**The hunt for a set elastic constant C11 among crystals that contain hafnium**

Calculations with PET-OMAD-S in UPET are made one candidate at a time, to find which of 11 crystals that contain hafnium has an elastic constant C11 of 378.14 GPa, within 10.00 GPa.

As a starting point, here is the volume per atom of each candidate from earlier calculations.

```
candidate,structure,volume per atom (Å³)
Hf3Be,P6_3/mmc,18.37
HfNbSiC,R3m,14.52
HfNiSn,half-Heusler,18.39
Hf3CN2,I4/mmm,11.65
HfNb4N5,I4/m,10.76
HfTi2C3,I4/mmm,10.80
HfHg2Se4,I-4,28.00
Hf2TiMoN4,R3m,10.49
ZrHf2N4,R3m,13.06
Zr3Hf2N5,R-3m,11.62
HfW3C4,P-43m,13.29
```

Among crystals that contain hafnium, a larger volume per atom has mostly gone together with a lower elastic constant C11 in earlier results, and that pattern guides the search.

Starting with HfNbSiC, the calculation gives 257.37 GPa.

Since the value is below the target, Hf2TiMoN4 follows, its volume per atom of 10.49 Å³ being smaller. It returns 381.87 GPa.

This is the crystal the search was looking for, found after two runs.